This part of the report searches for the strain along [111] under uniaxial stress that gives InAg3 (Cu3Au type) a Fermi velocity of 14.48 ×10⁵ m/s, within 0.01 ×10⁵ m/s, based on calculations with HSE06 in VASP. For the structures, I used geometries that had been relaxed earlier with r2SCAN. Only the settings 0, +1.2, +2.4 and +3.6 % were available for the runs.

A first run was made at 0 % and gave 14.62 ×10⁵ m/s. Run one used an end setting and came out too high. That leaves settings on one side only. Next is +2.4 %, which gives 14.48 ×10⁵ m/s. As this falls within the allowed deviation from 14.48 ×10⁵ m/s, the search stopped here, having taken two runs in total.